Among 12 crystals of three elements, a crystal with a formation energy of −2.145 eV/atom within 0.100 eV/atom is sought. The candidates are calculated one after another with SevenNet-0+D3(BJ) in SevenNet.

Known values of the mean atomic mass for the candidates are collected in the following table.

| candidate | structure | mean atomic mass (u) |
|---|---|---|
| Mo4TeSe7 | Pm | 88.7 |
| GaInS2 | P-6m2 | 62.2 |
| NaNbO3 | R-3 | 32.8 |
| RbNaF2 | R-3m | 36.6 |
| ScGaN2 | P3m1 | 35.7 |
| Ba2In2O5 | Ima2 | 64.9 |
| AlGa4P5 | R3m | 46.1 |
| K2PdF6 | Fm-3m | 33.2 |
| LuGaO3 | C2/m | 58.5 |
| CdHg4Te5 | I-4m2 | 155.3 |
| NaLaS2 | R-3m | 56.5 |
| CdGeAs2 | I-42d | 83.7 |

Among crystals of three elements, a higher mean atomic mass has been found in earlier results to go mostly with a higher formation energy, and the selection was guided accordingly. For RbNaF2, the first crystal calculated, the formation energy comes out as −2.703 eV/atom. This result is too low, so a crystal with a higher mean atomic mass is taken next: LuGaO3, with a mean atomic mass of 58.5 u. It gives −2.885 eV/atom. The value for LuGaO3 does not follow the rule of thumb and lies further from the target. Other factors besides the mean atomic mass must therefore play a role, and the search goes on. To raise the result, a crystal with a higher mean atomic mass is selected: CdGeAs2 (83.7 u). Its calculation yields −0.049 eV/atom. A straight line through the last two results places the target at a mean atomic mass of about 65.1 u. Of the remaining candidates, Ba2In2O5 comes nearest (64.9 u) and gives −2.180 eV/atom. This crystal meets the target within the tolerance and is thus the one being looked for.